This memo reports a search among 11 crystals of three elements for one with a Debye temperature of 447.85 K, to within 10.00 K. Candidates are calculated one after another with WC using Quantum ESPRESSO. Below are the candidates with their mean nearest-neighbour distance, obtained in earlier calculations.

```
candidate         structure  mean nearest-neighbour distance (Å)
Hg3PbTe4              P-43m                                 2.88
Sc3PbC                Pm-3m                                 2.44
Sc3SnC                Pm-3m                                 2.43
NbFeSb         half-Heusler                                 2.55
LaRh3B                Pm-3m                                 2.29
KCdF3      cubic perovskite                                 2.38
SrZrO3     cubic perovskite                                 2.24
RbAlO2                Fd-3m                                 2.14
VFeSb          half-Heusler                                 2.48
TiGeO3     cubic perovskite                                 2.08
SrTiO3     cubic perovskite                                 2.11
```

Earlier results for crystals of three elements show that those with a larger mean nearest-neighbour distance mostly have a lower Debye temperature. This guides the choice of candidates. A first calculation for SrZrO3 returns 574.46 K. The value is above target. A larger mean nearest-neighbour distance should help, so Sc3SnC (mean nearest-neighbour distance 2.43 Å) was run next and gives 527.68 K. Next, NbFeSb, picked for its larger mean nearest-neighbour distance of 2.55 Å because the last value was too high. It returns 404.43 K. On a linear estimate, the target corresponds to a mean nearest-neighbour distance of about 2.51 Å. Running VFeSb, the closest remaining candidate at 2.48 Å, gives 373.03 K. Contrary to the trend, VFeSb moves the result away from the target. The search proceeds with mean nearest-neighbour distance as a rough guide only. Since the result falls short, Sc3PbC is chosen for its smaller mean nearest-neighbour distance of 2.44 Å. Result: 445.99 K. Since this crystal fits, the search stops after five runs.